The aim is to find the share of In replaced by Al that gives Y2Sc3In3N8 (Pmm2) a density of 5.130 g/cm³, to within 0.080 g/cm³. Runs with PBE in the unnamed code settle the question. Runs are available only at the following settings: 0, 33.3, 66.7 and 100 %.

The first run, at 0 %, gives 6.182 g/cm³. Since the first value, taken at one end of the available settings, was too high, the remaining candidates all lie on a single side. Next comes 33.3 %, and it gives 5.712 g/cm³. From a straight line through the two latest results, the target should be reached at roughly 75 %. At 66.7 %, the nearest setting available, the result is 5.185 g/cm³. This result is close enough to the target of 5.130 g/cm³, and the search stops after three runs.